Screening of crystals that contain oxygen for a chosen Young's modulus

Among 13 crystals that contain oxygen, one with a Young's modulus of 79.48 GPa to within 8.00 GPa was sought. Candidates were calculated one at a time with MACE-MPA-0 in MACE.

Each candidate's volume per atom has been obtained in earlier calculations. The values are summarised in the following table.

| candidate | structure | volume per atom (Å³) |
|---|---|---|
| Pd4Se3O | I-42m | 19.06 |
| Gd4BiSbO4 | Pmmn | 20.72 |
| LiNbO3 | cubic perovskite | 12.75 |
| LaYAu2O4 | P-3m1 | 18.30 |
| TiWO5 | Pmn2_1 | 13.71 |
| RuBiO3 | R3m | 13.47 |
| Li2Sc2SiGe3O12 | P1 | 12.30 |
| ScTa2VO8 | Imm2 | 11.89 |
| Sr3Ta2SnO9 | P4/mmm | 13.65 |
| Mg4CdO5 | R-3m | 10.42 |
| La2YCu3O6 | C2/m | 17.51 |
| AlSbO4 | I-4 | 19.48 |
| SrTiO3 | cubic perovskite | 12.26 |

Among crystals that contain oxygen, a larger volume per atom has mostly gone with a lower Young's modulus in earlier results, and the choice of candidates follows this trend. The search opens with TiWO5, whose Young's modulus comes out at 157.08 GPa. Too high. A crystal with a larger volume per atom is chosen, La2YCu3O6 (17.51 Å³), and gives 90.90 GPa. Joining the last two results by a straight line gives an estimated volume per atom of about 18.17 Å³, and LaYAu2O4, with 18.30 Å³, is the closest candidate left. Its result is 76.56 GPa. This matches 79.48 GPa within the tolerance, and the search ends with this crystal.